# The estimated Vickers hardness of crystals that contain antimony: a targeted search

Among 14 crystals that contain antimony, a crystal is sought whose estimated Vickers hardness equals 1.50 GPa to within 0.08 GPa. Candidates are calculated one after the other with SevenNet-0+D3(BJ) in SevenNet 0.13.0.

The table below gives, for each candidate, the bulk modulus from earlier calculations.

```json
[
  {"candidate": "AlIn6Sb7", "structure": "R3", "bulk modulus (GPa)": 43.4},
  {"candidate": "AlGaIn2Sb4", "structure": "R3m", "bulk modulus (GPa)": 44.7},
  {"candidate": "AlGaSbAs", "structure": "P3m1", "bulk modulus (GPa)": 56.1},
  {"candidate": "Al4SbAs3", "structure": "Cm", "bulk modulus (GPa)": 67.4},
  {"candidate": "AlGa2InSbAs3", "structure": "R3m", "bulk modulus (GPa)": 54.3},
  {"candidate": "AlGa2InSbAs3", "structure": "P3m1", "bulk modulus (GPa)": 54.3},
  {"candidate": "Al5Sb4As", "structure": "Imm2", "bulk modulus (GPa)": 57.9},
  {"candidate": "Al3SbAs2", "structure": "P3m1", "bulk modulus (GPa)": 62.5},
  {"candidate": "In5Sb4As", "structure": "Imm2", "bulk modulus (GPa)": 43.0},
  {"candidate": "Al2SbAs", "structure": "P-4m2", "bulk modulus (GPa)": 62.5},
  {"candidate": "Ga4SbAsP2", "structure": "Pmm2", "bulk modulus (GPa)": 70.0},
  {"candidate": "In6BSb7", "structure": "R3", "bulk modulus (GPa)": 41.4},
  {"candidate": "Ga2In3Sb5", "structure": "C2", "bulk modulus (GPa)": 41.9},
  {"candidate": "Al4GaSb2P3", "structure": "R3m", "bulk modulus (GPa)": 66.2}
]
```

Earlier results for crystals that contain antimony show that those with a higher bulk modulus mostly have a higher estimated Vickers hardness. This guides the choice of candidates.

1. The first candidate is Al5Sb4As, whose estimated Vickers hardness comes out as 2.93 GPa.
2. Since the value is too high, a candidate with a lower bulk modulus follows, namely In6BSb7 with 41.4 GPa. The calculation gives 1.52 GPa.

This crystal is therefore the one sought, and the search ends.